## Finding the biaxial strain in the (0001) plane that gives SnSiO4 (P312) a target strain normal to the plane

The goal is a strain normal to the plane of 0.877 %, within 0.200 %, for SnSiO4 (P312), and the setting we vary is the biaxial strain in the (0001) plane. All runs use rigid-ion Morse in LAMMPS. Because runs can only be done at -3, -1.5, +1.5 and +3 %, the question has to be settled at one of these settings.

The search begins at +1.5 %, where the value is −0.809 %. Our current value is too low. Physics points the way here: a crystal that is stretched in a plane usually gets thinner across it. Following that, we moved to −1.5 % and obtained 0.794 %. The result is within the tolerance, which completes the search after two runs.